At what biaxial strain in its plane does WS2 (single layer) reach a minimum direct gap of 1.674 eV, within 0.030 eV? To find out, I run calculations with PBE in FLEUR. For reference, the settings that can be run are -2, -1, 0, +1 and +2 %. Values in between cannot be computed directly.

At 0 % the result is 1.815 eV. This is above the target. To see how the value responds, I run at +2 % as well and get 1.567 eV. From the last two runs, a linear estimate gives +1.1 %. The closest setting available is +1 %, and it gives 1.685 eV. That is close enough to the target of 1.674 eV, and the search stops after three runs.